The pressure is sought at which the lattice parameter a of Cd3Cu3P4 (P-42m) comes to 5.737 Å, within 0.008 Å. The lattice parameter a is calculated with PBE in VASP 6.6.1. Only the settings 0, 2, 4, 6 and 8 GPa are available for calculation.

At 2 GPa, the first run gives 5.811 Å. It is known that pressure usually shortens the lattice parameters. With the value too high, the search moves to 6 GPa, which gives 5.732 Å. That meets the target of 5.737 Å within the tolerance, so no further run is needed. Interpolation between the runs places exactly 5.737 Å at about 5.75 GPa.